**A target volume per atom among crystals that contain sodium**

Among 12 crystals that contain sodium, we look for one with a volume per atom of 34.1 Å³, to within 0.4 Å³. Candidates are calculated one after another with MACE-MPA-0 in MACE.

The candidates, with their known mean atomic mass:

| candidate | mean atomic mass (u) |
|---|---|
| Na2LiGa3Se3S3 (P31m) | 49.60 |
| NaBiTe2 (Fdd2) | 121.79 |
| Na2SrGeS4 (I-42m) | 41.81 |
| NaTiS2 (R-3m) | 33.74 |
| Na2PtH4 (I4/mmm) | 35.01 |
| RbNa2BO3 (Pmmn) | 27.18 |
| Na2ZnO2 (P2_1/c) | 28.67 |
| NaTi2AsC (P4mm) | 41.13 |
| Na2NbSbO6 (P4/mmm) | 35.66 |
| NaCdHBr2 (Pmmm) | 59.24 |
| NaAuO2 (Cmcm) | 62.99 |
| NaCu4S2O2 (P3m1) | 41.48 |

Among crystals that contain sodium, a higher mean atomic mass has mostly gone with a larger volume per atom in earlier results. The search uses this as a guide.

1. For Na2SrGeS4, the first candidate, the calculated volume per atom is 24.4 Å³.
2. The value is below the target. The next candidate, NaCdHBr2, has a higher mean atomic mass of 59.24 u and yields 23.0 Å³.
3. For NaCdHBr2, the value moved away from the target. This shows that the mean atomic mass is not the only factor. We continue. Since the value is below the target, we move to a higher mean atomic mass and take NaBiTe2, whose mean atomic mass is 121.79 u. The result is 34.3 Å³.

This crystal meets the target 34.1 Å³ within the tolerance, so it is the one sought. The search ends after three runs.